The aim is to find, among 12 crystals of space group Cm that contain selenium, one with a formation energy of -0.5977 eV/atom, to within 0.0100 eV/atom. Candidates are calculated one after another with PET-OMat-S+D3(BJ), using UPET. The table below gives the known mean atomic mass of each candidate.

```
candidate      mean atomic mass (u)
ZnGaCuSe3                      72.6
InBi2SbTe4Se2                 132.3
Bi4AsTe2Se2Br                 140.4
Ga2In4Se3S3                    77.7
Ga4Te2SeS                      80.6
Bi6Te3SeS5                    125.1
Bi2Sb2TeSe3S2                 109.0
Ga4In2Se3S3                    70.1
Zr2Se3S                        75.2
BiSbSe2S                      104.1
TiPtSnSe6                      92.8
Bi5SbTe8Se                    151.1
```

For crystals of space group Cm that contain selenium, earlier results suggest that mean atomic mass and formation energy rise together: a higher mean atomic mass usually means a higher formation energy. This is how the candidates are chosen.

For Bi6Te3SeS5, the first candidate, the result is -0.3256 eV/atom. Too high, so a lower mean atomic mass is wanted next. BiSbSe2S, with 104.1 u, gives -0.3523 eV/atom. The result is too high. We move to a crystal with a lower mean atomic mass, Ga4Te2SeS (80.6 u), which gives -0.4541 eV/atom. Since the value lies above the target, we take Ga4In2Se3S3, whose mean atomic mass is lower at 70.1 u. Its result is -0.5898 eV/atom. After four runs, Ga4In2Se3S3 meets the target of -0.5977 eV/atom with -0.5898 eV/atom.